The task is to find the pressure at which the density of states near the Fermi level of Ba2CuI2Cl4 (I4/mmm) reaches 0.227 states/eV per atom, within 0.004 states/eV per atom. We answer this with PBE calculations in VASP. Calculations are limited to this set: 0, 1, 2, 3 and 4 GPa.

Our starting point is 0 GPa, with a result of 0.302 states/eV per atom. The first run used the setting at one end of the range, and its result was already too high. That leaves only the settings on one side, so the next run uses 2 GPa, which gives 0.229 states/eV per atom. This is within the tolerance of the target, so the search stops here.